The elastic constant C11 of 11 crystals of four elements is calculated one candidate at a time, with MACE-MPA-0+D3(BJ) in MACE, until one reaches 83.5 GPa within 10.0 GPa. Earlier calculations provide the formation energy listed below for each candidate.

```json
[
  {"candidate": "ZrPbBi2O6 (R3)", "formation energy (eV/atom)": -1.98},
  {"candidate": "AlGaInSb3 (P3m1)", "formation energy (eV/atom)": -0.07},
  {"candidate": "BaYbPCl (R3m)", "formation energy (eV/atom)": -1.79},
  {"candidate": "Zr2GeSnO8 (I-42m)", "formation energy (eV/atom)": -2.70},
  {"candidate": "TiSnSe2S2 (P3m1)", "formation energy (eV/atom)": -0.82},
  {"candidate": "YGaCO (P6_3mc)", "formation energy (eV/atom)": -1.44},
  {"candidate": "TiSn2Se3S3 (P3m1)", "formation energy (eV/atom)": -0.71},
  {"candidate": "MgZnCd2S4 (P3m1)", "formation energy (eV/atom)": -0.91},
  {"candidate": "Ba2Ti3PbO9 (P-3m1)", "formation energy (eV/atom)": -3.05},
  {"candidate": "Zn2Cd2Te3Se (R3m)", "formation energy (eV/atom)": -0.38},
  {"candidate": "HfMnIrGe (F-43m)", "formation energy (eV/atom)": -0.44}
]
```

Among crystals of four elements, those with a higher formation energy have mostly had a lower elastic constant C11 in earlier results, and the search uses this.

1. The search starts with HfMnIrGe, which gives 200.7 GPa.
2. This is too high, so the next candidate has a higher formation energy: AlGaInSb3, with -0.07 eV/atom. It gives 87.1 GPa.

That is close enough to the target, and this crystal is the one looked for.